This section determines the strain along [0001] under uniaxial stress at which the minimum direct gap of InAlN2 (P3m1) reaches 0.892 eV, within 0.008 eV. The question is answered by calculations with PBE in GPAW 26.7.0. Structural relaxation preceded these calculations and was performed with PBEsol. The set of permitted settings comprises -1, -0.5, 0, +0.5 and +1 % and nothing beyond these.

The starting point is 0 %, which gives 0.979 eV. The value exceeds the target, but one run gives no indication of the direction to take. A second run at +0.5 % gives 0.937 eV.

According to a linear estimate from the last two runs, the target lies at about +1.04 %. The calculation is carried out at +1 %, the nearest available setting, and produces 0.892 eV. With this result the target of 0.892 eV is met within the tolerance, and the search is complete.

The table that follows lists each run in the order in which it was made.

```
strain (%)  minimum direct gap (eV)
0                             0.979
0.5                           0.937
1                             0.892
```